### Finding a crystal with a chosen Young's modulus among crystals that contain gallium

The aim is to find which of 8 crystals that contain gallium has a Young's modulus of 98.4 GPa, within 1.0 GPa. The Young's modulus is calculated for one candidate at a time with PET-OMAD-S in UPET.

Earlier calculations give the following values of formation energy for the candidates.

| candidate | structure | formation energy (eV/atom) |
|---|---|---|
| Ga2In2Sb3P | P3m1 | −0.11 |
| LiGa2Rh | Heusler | −0.57 |
| Al2Ga2InAs5 | I-4m2 | −0.32 |
| Li2GaPt | F-43m | −0.64 |
| Al2Ga2Sb3As | Pm | −0.17 |
| Sc3Al2GaN6 | Cm | −1.41 |
| GaIn3As3N | Pmm2 | −0.07 |
| GaIn2Sb3 | Imm2 | −0.08 |

Earlier results for crystals that contain gallium show that those with a higher formation energy mostly have a lower Young's modulus. This was used to guide the choice of the next candidate.

The first calculation, for Al2Ga2InAs5, gives 83.5 GPa.

Since the value is too low, the next candidate is LiGa2Rh, with a lower formation energy of −0.57 eV/atom. Its result is 98.0 GPa.

This is within the tolerance, and the search ended after two runs with this crystal.